The question is which of 10 crystals that contain aluminium reaches a minimum direct gap of 4.879 eV, within 0.200 eV. I compute the candidates one by one with PBE0@PBE in GPAW. I used structures that had been relaxed beforehand with PBEsol. Each candidate's mean atomic mass is known beforehand and appears below.

```
candidate          mean atomic mass (u)
Al3InAs4 (Amm2)                    61.9
AlGa2BN4 (P-42m)                   29.2
GaAlSb2 (P-4m2)                    85.1
LaLuAl2O6 (Imm2)                   46.4
AlGaAsP (Pmm2)                     50.7
InAlN2 (Pmn2_1)                    42.5
AlGaO3 (R-3c)                      28.9
AlInP2 (P-4m2)                     50.9
AlPO4 (P3_121)                     20.3
Al2InAsP2 (I-4m2)                  50.9
```

For crystals that contain aluminium, a higher mean atomic mass has mostly gone with a smaller minimum direct gap in earlier results, and this guided my choice. AlPO4 comes first, and its minimum direct gap is 8.475 eV. That is too high, so I take a crystal with a higher mean atomic mass next: AlGaAsP, with 50.7 u. It gives 2.754 eV. The last two results, joined by a straight line, suggest a mean atomic mass of about 39.4 u. I take InAlN2 (42.5 u) as the nearest candidate left and get 2.818 eV. The result is too low. I move to a lower mean atomic mass and try AlGaO3 (28.9 u), which gives 5.477 eV. A linear estimate gives a mean atomic mass of about 32.0 u. The nearest remaining candidate is AlGa2BN4 with 29.2 u, and its result is 4.971 eV. This crystal meets the target of 4.879 eV, which ends the search.